The runs below search 9 crystals of space group R3m for one with an effective hole mass of 0.328 mₑ, within 0.007 mₑ. Candidates are taken in turn, and each is calculated with LDA in Quantum ESPRESSO.

Earlier calculations give the band gap of each candidate, and these values are listed in the following table.

```
candidate    band gap (eV)
MgZnSe2               1.57
Al3InAs4              0.94
Al4AsP3               1.17
Al3InSb4              0.80
Al2Ga2In3P7           0.89
Al3Ga2Sb5             0.51
MgCdTe2               1.25
Al3InP4               1.02
B2SbAs                0.64
```

The choice of candidates followed a trend seen in earlier results for crystals of space group R3m, where a larger band gap mostly comes with a larger effective hole mass.

1. For B2SbAs, the first crystal tried, the result is 0.227 mₑ.
2. To bring the value up, the search turns to Al3InP4, which has a larger band gap of 1.02 eV. Its result is 0.329 mₑ.

With this the search ended, since this crystal meets the target of 0.328 mₑ, after two runs in total.